Here we search among 13 crystals that contain indium for a band gap of 1.33 eV. A result within 0.08 eV counts as a match. We calculate the candidates one after another with optB88-vdW in CP2K. Before these calculations, the crystal structures had been relaxed with PBE.

For each candidate, the mean atomic mass is already available. The table below lists it.

\begin{tabular}{lrr}
\hline
candidate & structure & mean atomic mass (u) \\
\hline
Sc5InN6 & Cmmm & 35.30 \\
Al3InAs3P & R3m & 56.44 \\
GaInO3 & R32 & 46.51 \\
Al2InBN4 & Pm & 29.45 \\
InBN2 & R3m & 38.41 \\
In2Pt10CS & Pmmm & 158.89 \\
Sc2Al2InN5 & C2/m & 32.87 \\
Al2In4P3N3 & Cm & 54.02 \\
InAg & P3m1 & 111.34 \\
Sc2Al2GaInN6 & C2 & 34.37 \\
Ti12AlIn3N4 & Im-3m & 50.09 \\
Al2GaInO6 & R3 & 33.45 \\
ScGaInN3 & C2/c & 45.25 \\
\hline
\end{tabular}

Among crystals that contain indium, a higher mean atomic mass mostly goes together with a smaller band gap, as earlier results show. This gives us a useful hint for choosing the next candidate.

First we take InAg, for which the band gap is 0.00 eV. Too low, so next comes Al3InAs3P with a lower mean atomic mass of 56.44 u, giving 0.90 eV. Joining the last two results with a straight line points to a mean atomic mass near 30.21 u. We choose Al2InBN4, whose mean atomic mass of 29.45 u is closest, and get 2.09 eV. A straight line through the last two results puts the target at a mean atomic mass of about 46.69 u. Of the candidates left, GaInO3 comes nearest, with 46.51 u, and it gives 1.35 eV. We can stop here: this crystal meets the target of 1.33 eV.